I looked for the biaxial strain in the (0001) plane at which the density of Sn2SeS3 (R-3m) comes to 4.57 g/cm³, within 0.02 g/cm³, using SCAN+rVV10 in VASP 6.6.1. Runs are possible only at -2.4, -1.2, 0, +1.2 and +2.4 %.

Starting at 0 % gives 4.73 g/cm³. The value so far is too high. Since stretching a crystal usually lowers its density, the next run was +2.4 %, which gave 4.57 g/cm³. This lies within the tolerance of the target, which ends the search.